Matching a target band gap within a set of crystals that contain boron

The search covers 10 crystals that contain boron. Target: a band gap of 3.93 eV, within 0.10 eV. Each run is one G0W0@PBE calculation in VASP for one candidate. The crystal structures were relaxed beforehand with r2SCAN+rVV10.

We already have the mean atomic mass for all candidates. They are listed here.

| candidate | mean atomic mass (u) |
|---|---|
| BN (P-6m2) | 12.41 |
| BN (P6_3/mmc) | 12.41 |
| GaBAsP (R3m) | 46.61 |
| BAs (zinc blende) | 42.87 |
| AlB2N3 (Fmm2) | 15.10 |
| GaBN2 (Aem2) | 27.14 |
| GaBN2 (P-6m2) | 27.14 |
| GaBN2 (P3m1) | 27.14 |
| GaBN2 (Pmm2) | 27.14 |
| GaBN2 (P-62m) | 27.14 |

We use a trend from earlier results. In crystals that contain boron, the band gap is mostly smaller when the mean atomic mass is higher.

We start with GaBAsP. The result is 1.37 eV.

This is too low. So the next crystal should have a lower mean atomic mass. We take GaBN2 (Aem2), with mean atomic mass 27.14 u. It gives 3.88 eV.

The result is within the tolerance of the target. We have found the crystal.